## On the dependence of the volume per atom of La2SO2 (P-3m1) on biaxial strain in the (0001) plane

Calculations with MACE-MPA-0, run in MACE 0.3.16, are used to locate the biaxial strain in the (0001) plane at which the volume per atom of La2SO2 (P-3m1) comes to 20.479 Å³, with a tolerance of 0.030 Å³. Calculations are available at 0, +0.8, +1.6 and +2.4 % and at no other settings.

At 0 %, the starting point, the result is 19.906 Å³. The value so far is too low. Since stretching a crystal usually gives it more volume, the next setting is +0.8 %, which gives 20.093 Å³. A linear estimate from the last two results puts the target near +2.45 %. The closest setting that can be used is +2.4 %, where the result is 20.462 Å³. That is close enough to the target of 20.479 Å³, so no further run is needed.

All runs described above are collected in the following table, in the order in which they were carried out.

| strain (%) | volume per atom (Å³) |
|---|---|
| 0 | 19.906 |
| 0.8 | 20.093 |
| 2.4 | 20.462 |